## Search over biaxial strain in the (110) plane for the target minimum direct gap of SiGeO4 (I-4)

The goal is the biaxial strain in the (110) plane that brings the minimum direct gap of SiGeO4 (I-4) to 7.690 eV, with a tolerance of 0.010 eV. The runs use PBE0@PBE in GPAW 26.7.0. All calculations use structures relaxed beforehand with r2SCAN. Our setup supports runs at -2.4, -1.2, 0, +1.2 and +2.4 % only.

We start at 0 % and obtain 7.636 eV. The first result falls short of the target, but one point does not fix the direction. A run at +2.4 % gives 7.473 eV. From a linear estimate on the last two points, the target lies at about −0.8 %. The run at the nearest setting, −1.2 %, gives 7.691 eV. The run at −1.2 % gives 7.691 eV, which meets the target of 7.690 eV. The search takes three runs.